**Screening crystals that contain oxygen by minimum direct gap**

We search 13 crystals that contain oxygen for one with a minimum direct gap of 4.036 eV, within 0.100 eV. One candidate at a time is calculated with PBE+D3(BJ) in Quantum ESPRESSO 7.5. We already know the mean atomic mass of each candidate. These values are listed here.

| candidate | structure | mean atomic mass (u) |
|---|---|---|
| Cd4SiSnO8 | F-43m | 51.74 |
| LiBH8O7 | P-1 | 8.11 |
| Al2O3 | R-3c | 20.39 |
| CaO2 | I4/mmm | 24.03 |
| ZnH2O2 | P-3m1 | 19.88 |
| La2O3 | P-3m1 | 65.16 |
| Mg4H2O5 | P-3m1 | 16.29 |
| BiBrO | P4/nmm | 101.63 |
| AuBiH4O4 | P2/m | 47.40 |
| SiO2 | I4/mcm | 20.03 |
| LiIO4 | I4_1/a | 32.97 |
| Sr3Ga2Cl2O5 | I4/mmm | 46.10 |
| MgSnO2 | Pm | 43.75 |

Earlier results for crystals that contain oxygen show that those with a higher mean atomic mass mostly have a smaller minimum direct gap. This rule guides the choice of the next candidate.

Starting with CaO2, we obtain 3.006 eV.

Too low. Following the rule of thumb, we pick LiBH8O7, with a lower mean atomic mass of 8.11 u. The result is 4.096 eV.

The value is within the tolerance. This crystal is therefore the one sought, and the search ends after two runs.